Screening crystals of space group Pmc2_1 by mean nearest-neighbour distance

Candidates from a set of 14 crystals of space group Pmc2_1 are calculated one at a time with PBE in Quantum ESPRESSO 7.5, until one shows a mean nearest-neighbour distance of 1.923 Å within 0.020 Å.

Each candidate's mean atomic mass, known in advance, appears in the table below.

\begin{tabular}{lr}
\hline
candidate & mean atomic mass (u) \\
\hline
TiVCo2Si2 & 45.47 \\
NiPdSi2 & 55.32 \\
Ta2NbN3 & 82.80 \\
NiPtSi2 & 77.49 \\
Cu2ICl & 72.36 \\
Ga3AlN4 & 36.52 \\
PdIrSi2 & 88.70 \\
ZrHfSi2 & 81.47 \\
CoNiSiGe & 54.59 \\
GaInAsP & 72.61 \\
NiPdSiGe & 66.46 \\
Ni2SiGe & 54.53 \\
AlIn3N4 & 53.43 \\
YHfCoNi & 96.26 \\
\hline
\end{tabular}

Among crystals of space group Pmc2_1, a higher mean atomic mass mostly goes with a larger mean nearest-neighbour distance in earlier results. We use this trend to choose the next candidate. The search begins with NiPdSiGe, which yields 2.374 Å. This is too high, so we turn to a crystal with a lower mean atomic mass: Ga3AlN4, with 36.52 u, gives 1.935 Å. The result identifies this crystal as the one sought.